### Finding a target effective electron mass among crystals that contain yttrium

Which of 11 crystals that contain yttrium has an effective electron mass of 0.39 mₑ, within 0.02 mₑ? We calculate the effective electron mass with PBEsol in Quantum ESPRESSO, one candidate at a time. The band gap of each candidate is known from earlier calculations and appears below.

```
candidate  structure  band gap (eV)
BaYSe2F       P4/mmm           1.44
YScInN3         Imm2           1.12
Y3InN4        I4/mmm           0.82
Y2AsPO8        I-4m2           4.19
Y2AlGaO6       P-6m2           2.96
RbYMg4As4       P2/m           0.71
LiYTe2          R-3m           0.70
Y5InN6          C2/m           0.56
Na2YTe2F        Cmmm           0.81
CaY2Se4         P2/m           0.99
YTaSiGeO8      I-4m2           3.54
```

Earlier results for crystals that contain yttrium show a trend: the band gaps and effective electron masses mostly rise together. This trend steers the choice of the next candidate.

For Na2YTe2F, the first candidate, the calculation gives 0.32 mₑ. The value is too low. Next comes CaY2Se4, with a larger band gap of 0.99 eV, and it gives 0.39 mₑ. The value falls within the tolerance, which makes this the crystal the search looks for.